## The lattice parameter a of FePdAs2Se2 (P2_1) as a function of the pressure

For FePdAs2Se2 (P2_1), the lattice parameter a depends on the pressure. The aim is a lattice parameter a of 5.778 Å, within 0.007 Å. We calculate it with PET-OMAD-S in UPET 0.3.1. Runs are possible at 0, 2.5, 5, 7.5 and 10 GPa, and at no other setting.

At 0 GPa, the starting point, the value is 5.848 Å. The current value is too high. We recall that pressure usually shortens the lattice parameters. This points to 2.5 GPa as the next setting, and the calculation gives 5.810 Å. Drawing a straight line through the last two points, we expect the target near 4.6 GPa. The run at 5 GPa, the nearest setting, gives 5.775 Å. The target of 5.778 Å is thus met. The search required three runs.